The target is a minimum direct gap of 2.154 eV for Ge3N4 (P31c), within 0.020 eV, and the variable to adjust is the biaxial strain in the (11-20) plane. Each run was a calculation with PBEsol in GPAW 26.7.0. It should be said that runs could only be carried out at -1.5, 0, +1.5 and +3 %, and no intermediate settings were considered.

Starting at 0 % gives a value of 2.293 eV.

This is too high. One result is not enough to tell which way to move, so a second run was done at +3 %, and it gives 1.940 eV.

A linear estimate from the last two runs puts the target at roughly +1.2 %, so the next run was at +1.5 %, the closest setting available. It gives 2.142 eV.

As this falls within the tolerance, no further runs were needed.

For reference, every run is summarised in the following table in the order it was performed.

| strain (%) | minimum direct gap (eV) |
|---|---|
| 0 | 2.293 |
| 3 | 1.940 |
| 1.5 | 2.142 |